Finding the share of Cl replaced by Br that gives NaCl (rock salt) a target effective hole mass

At which share of Cl replaced by Br does the effective hole mass of NaCl (rock salt) come to 1.15 mₑ, within 0.01 mₑ? Calculations with PBEsol in Quantum ESPRESSO answer this. The data set covers 0, 25, 50, 75 and 100 % and no intermediate settings.

A first calculation at 0 % yields 1.25 mₑ. A first run at the edge of the range gave a value that was too high. Because settings remain on one side only, 25 % is tried next. It gives 1.16 mₑ. With the target of 1.15 mₑ met within the tolerance, the search ends.